We look for a crystal with a volume per atom of 11.380 Å³, within 0.500 Å³, among 8 crystals that contain indium. Each candidate is calculated separately with PBE, using the unnamed plane-wave code.

Each candidate's mean atomic mass, which is already available, is given in the table below.

```
candidate	structure	mean atomic mass (u)
Ga4InAs5	R3m	77
AlIn5Sb4As2	Pm	103
In2CO	R3m	64
Al3InSb2P2	R3m	63
GaIn2N3	Cmc2_1	57
Al2In2Sb3As	Imm2	90
Zn2In2CdO6	R3m	52
GaInO3	R3c	47
```

In earlier results for crystals that contain indium, candidates with a higher mean atomic mass have mostly had a larger volume per atom. This is used here to narrow the choice.

The first candidate is Al3InSb2P2, and its volume per atom comes out as 26.693 Å³. The value is above the target. The next candidate therefore has a lower mean atomic mass: GaInO3, at 47 u, gives 11.475 Å³. The result falls within the tolerance, so this crystal is the one sought, found after two runs.